## A crystal among crystals that contain nitrogen with the target minimum direct gap

My goal was to find, among 12 crystals that contain nitrogen, one whose minimum direct gap comes to 2.67 eV within 0.09 eV. I ran PBEsol calculations in VASP for one candidate at a time.

The mean atomic mass is already known for every candidate, and I list it below.

| candidate | structure | mean atomic mass (u) |
|---|---|---|
| YAlGaN3 | Imm2 | 37.94 |
| Ca2SiGeN4 | I-4 | 29.61 |
| Sc2GaN3 | Pm | 33.61 |
| Sc2AlInN4 | R-3m | 35.97 |
| YGa2BN4 | Cm | 36.90 |
| Zr2SN2 | P6_3/mmc | 48.50 |
| GaB3SbN3 | R3m | 33.24 |
| YGa2InN4 | R3m | 49.90 |
| YInN2 | Cmmm | 57.94 |
| Sc3Ga2InN6 | Cm | 39.43 |
| ZnAg2C4S4N4 | C2/c | 34.23 |
| Al3B4N7 | R3m | 15.87 |

I chose with one rule in mind: for crystals that contain nitrogen, earlier results show the mean atomic mass and the minimum direct gap mostly move in opposite directions, so a higher mean atomic mass points to a smaller minimum direct gap.

The first candidate was Ca2SiGeN4. Its minimum direct gap is 3.66 eV. That was too high. I tried Sc3Ga2InN6 next, with a mean atomic mass of 39.43 u, which is higher, and found 1.39 eV. A straight line through the last two results puts the target at a mean atomic mass of about 33.89 u. Of the crystals left, Sc2GaN3 comes nearest (33.61 u), and it gave 2.68 eV. So this one fits, and I did not need to look further.